For ZrHfNb2O8 (Pmm2), which biaxial strain in the (001) plane gives a density of 7.202 g/cm³ within 0.010 g/cm³? Calculations with PBE in Quantum ESPRESSO decide. The admissible settings are 0, +0.75, +1.5 and +2.25 %, and no others.

Starting at 0 %: 7.287 g/cm³.

Result so far: too high. Known relation: stretching a crystal usually lowers its density. Next setting accordingly: +1.5 %. Value: 7.127 g/cm³.

A straight line through the last two runs reaches the target at about +0.80 %. The nearest available setting is +0.75 %, which gives 7.207 g/cm³.

This is within the tolerance, and the search ends.